Task: find the thickness of a film with (10-10) faces at which LiBr (wurtzite) has an ionisation energy of 7.940 eV, within 0.007 eV. The runs use HSE06 in Quantum ESPRESSO. Before these calculations, the structures were relaxed with PBEsol. The available settings are 3.6, 7.2, 10.7 and 14.3 Å, and no others.

We begin at 3.6 Å and get 8.002 eV. Run one used an end setting and came out too high. That leaves settings on one side only. Next is 10.7 Å, which gives 7.878 eV.

One result at 3.6 Å and one at 10.7 Å lie on either side of the target. So we run at 7.2 Å. The result is 7.939 eV. This is within the tolerance. The search ends.